**Pressure and the band gap of ScAlBi2O6 (P4/mmm)**

Calculations with PBEsol in GPAW 26.7.0 show at which pressure the band gap of ScAlBi2O6 (P4/mmm) comes to 0.89 eV, within 0.01 eV. Before these calculations, the structures were relaxed with a different method, r2SCAN. Only the settings 0, 4, 8 and 16 GPa are available for runs.

The first run, at 0 GPa, gives 0.81 eV. The search started from an extreme setting. That run gave a value that was too low. All remaining settings therefore lie on one side. The next choice was 4 GPa, which gave 0.89 eV. This meets the target of 0.89 eV within the tolerance. The search ends after two runs.